# The strain along [111] under uniaxial stress required for a target uniaxial stress in CaO (rock salt)

We sought the strain along [111] under uniaxial stress at which the uniaxial stress of CaO (rock salt) reaches 3.079 GPa within 0.300 GPa, using rev-vdW-DF2 calculations in CP2K. Calculations are available only at the following settings: -1.6, -0.8, +0.8 and +1.6 %.

The search started at +0.8 % with a result of 1.527 GPa. It is known that more stretching needs more tensile stress. As the value so far was too low, the search moved to +1.6 %, where the result was 3.072 GPa. The tolerance is thus satisfied, and the search terminates after two runs.